# A search among crystals that contain aluminium for a prescribed formation energy

Among 11 crystals that contain aluminium, a crystal is sought whose formation energy equals -0.399 eV/atom to within 0.090 eV/atom. Candidates are calculated one after the other with PBEsol in VASP 6.6.1.

The table below gives, for each candidate, the volume per atom from earlier calculations.

```json
[
  {"candidate": "TaAlCoPt (P4mm)", "volume per atom (Å³)": 13.672},
  {"candidate": "Al2NiAg (R-3m)", "volume per atom (Å³)": 14.164},
  {"candidate": "Al6CoNi3 (P3m1)", "volume per atom (Å³)": 13.449},
  {"candidate": "Al3WMo2O12 (C2/m)", "volume per atom (Å³)": 9.987},
  {"candidate": "AlB4As4N (R3m)", "volume per atom (Å³)": 13.160},
  {"candidate": "Al2InSbP2 (Imm2)", "volume per atom (Å³)": 24.487},
  {"candidate": "YSc4AlN6 (Pm)", "volume per atom (Å³)": 11.324},
  {"candidate": "TaAl4W (P4/mmm)", "volume per atom (Å³)": 15.646},
  {"candidate": "LaTiAlPbO6 (F-43m)", "volume per atom (Å³)": 11.376},
  {"candidate": "ScZrAl (P3m1)", "volume per atom (Å³)": 20.261},
  {"candidate": "Al2GaP3 (P3m1)", "volume per atom (Å³)": 20.348}
]
```

In earlier results for crystals that contain aluminium, the volume per atom and the formation energy mostly rise together: a larger volume per atom goes with a higher formation energy. This is used to select candidates.

The first candidate is Al3WMo2O12, whose formation energy comes out as -2.533 eV/atom.

The result lies below the target. Moving to a larger volume per atom, the next candidate is ScZrAl, at 20.261 Å³, and it gives -0.337 eV/atom.

This crystal is therefore the one sought, and the search ends.